Goal: find the biaxial strain in the (0001) plane that brings the band gap of Bi2O3 (P31c) to 2.428 eV within 0.007 eV, using HSE06 calculations in VASP. All structures used here had already been relaxed with PBEsol. For this check, calculations are possible at -3.6, -2.4, -1.2 and 0 % only, and I cannot add intermediate settings.

A first calculation at 0 % yields 2.451 eV. The first run was at the end of the setting range, and its value was too high. With only one direction left, I moved to -1.2 %, which gave 2.433 eV. This is close enough to the target of 2.428 eV, and the search ends after two runs.